At which strain along [100] under uniaxial stress does the transverse strain of GaAgSe2 (I-42d) reach −0.706 %, within 0.070 %? We answer this with PBEsol calculations in GPAW. We can only run the calculations at -1.6, -0.8, +0.8 and +1.6 %.

We start at +0.8 %. The result is −0.344 %.

The value so far is too high. Since a crystal that is stretched in one direction usually shrinks across it, the next setting is +1.6 %. It gives −0.678 %.

The result meets the tolerance. We stop here.